Share of Ca replaced by La as a control on the lattice parameter a of CaAl2 (cubic Laves)

Calculations with MACE-MPA-0 in MACE 0.3.16 are used to determine the share of Ca replaced by La at which CaAl2 (cubic Laves) has a lattice parameter a of 7.980 Å, to within 0.002 Å. No settings other than 0, 6.25, 12.5 and 25 % were considered in the runs.

We begin at 25 %, where the calculation yields 8.015 Å. Starting from an end setting, the search obtained a value above the target, so only settings on the opposite side remain under consideration. Of these, 6.25 % is taken next and gives 7.989 Å. The value approached the target but did not reach it. Moving on to 0 %, the result is 7.980 Å. That result is close enough to the target, so no further runs are needed. In total the search took three runs.